### Mean nearest-neighbour distance screening of crystals of space group Imm2

Goal: pick, from 11 crystals of space group Imm2, a crystal with a mean nearest-neighbour distance of 2.822 Å within 0.020 Å. The mean nearest-neighbour distance comes from SCAN runs in VASP, one candidate at a time.

The table below lists the known mean atomic mass of each candidate.

```
candidate,mean atomic mass (u)
Hf2CoNi2Si4,71.7
In2Te3,122.5
In2S3,65.2
Al4GaP5,33.3
Si4Ge5Sn,59.4
TaVP2,73.5
In2Se3,93.3
GeSn2Pb3,155.3
Si3GeSn2,65.7
AlIn2SbP2,73.4
YAl3InN5,35.5
```

The choice draws on earlier results for crystals of space group Imm2: where the mean atomic mass is higher, the mean nearest-neighbour distance is mostly larger as well.

First, In2Se3 yields 2.563 Å. To raise the value, we pick a crystal with a higher mean atomic mass, GeSn2Pb3 at 155.3 u. It gives 2.820 Å. This crystal meets the target of 2.822 Å, so the search ends after two runs.